## Using the strain along [010] under uniaxial stress to bring the volume per atom of Co8Si3Ge (Pm) to a wanted value

Using VASP and PBEsol, we search for the strain along [010] under uniaxial stress at which Co8Si3Ge (Pm) reaches a volume per atom of 10.36 Å³ within 0.01 Å³. Calculations are available only at the following settings: -3, -2, -1 and 0 %.

To start, we try 0 %, which gives 10.46 Å³. So far the result is too high. We know that stretching a crystal usually gives it more volume. Following that, the next run uses −1 % and yields 10.42 Å³. The last step helped but did not go far enough. At −3 % the result is 10.36 Å³. Here the result meets the target within the tolerance, and the search is complete after three runs.